Finding the biaxial strain in the (111) plane that gives AlN (rock salt) a chosen volume per atom

Using PBE in CP2K, I searched for the biaxial strain in the (111) plane at which AlN (rock salt) has a volume per atom of 8.1 Å³, with a tolerance of 0.1 Å³. In practice, runs were possible at the following settings and no others: -2, -1, 0, +1 and +2 %.

Starting at 0 % gives a value of 8.4 Å³. It is known that stretching a crystal usually gives it more volume. As the result up to this point was too high, this pointed towards -2 %, which gave 8.1 Å³. Since this is within the tolerance, the search stopped at this point, having taken two runs.